I looked for the biaxial strain in the (0001) plane that brings the volume per atom of ZnCdTe2 (P3m1) to 32.317 Å³, within 0.100 Å³, using PBEsol in VASP. Runs are limited to -3, -1.5, 0, +1.5 and +3 %, and no other settings are available.

At 0 %, the first calculation comes out at 31.003 Å³. The current value is too low, and stretching a crystal usually gives it more volume. That makes +1.5 % the sensible next step. It gave 31.630 Å³. Going by a straight line through the previous two points, the target should be near +3.1 %. At +3 %, the nearest setting on offer, the result is 32.259 Å³. This one is inside the tolerance, which ends the search.